### Screening crystals that contain carbon for a given volume per atom

We search 10 crystals that contain carbon for a volume per atom of 12.7 Å³, within 0.2 Å³. Each candidate is calculated in turn with HSE06 in the unnamed code.

We already know the mean atomic mass of every candidate. The values are listed here.

```
candidate  structure  mean atomic mass (u)
Li2CO3      P6_3/mmc                  12.3
ScAl3C3     P6_3/mmc                  23.1
Hf4C3N         Pm-3m                  95.5
Zr4C3N         Pm-3m                  51.9
GeC           P6_3mc                  42.3
LuIn3C3     P6_3/mmc                  79.4
Ti4C3N         Pm-3m                  30.2
SiC           P6_3mc                  20.0
ScIn3C3     P6_3/mmc                  60.8
TaMo3CN3        P3m1                  65.4
```

The choice follows a trend seen in earlier results for crystals that contain carbon. Those with a higher mean atomic mass mostly have a larger volume per atom.

The search begins with Li2CO3, which gives a volume per atom of 9.6 Å³. The result is too low. We turn to a higher mean atomic mass and choose Zr4C3N (51.9 u). It yields 12.6 Å³. This crystal meets the target of 12.7 Å³. No more candidates need testing.